For ScAlN2 (P3m1), the question is what thickness of a film with (11-20) faces gives a surface energy of 1.482 J/m², within 0.009 J/m². Runs at different settings were calculated in UPET 0.3.1 with PET-OMAD-S. It should be kept in mind that runs are possible only at 5, 6.7, 8.3 and 10 Å.

At 8.3 Å, the first calculation gives 1.513 J/m². This is too high, and one run alone does not show which way to go, so a second run is made at 6.7 Å. It gives 1.536 J/m². The change went the wrong way. A run at 10 Å, on the other side, gives 1.481 J/m². Since this lies within the tolerance, no further runs are needed.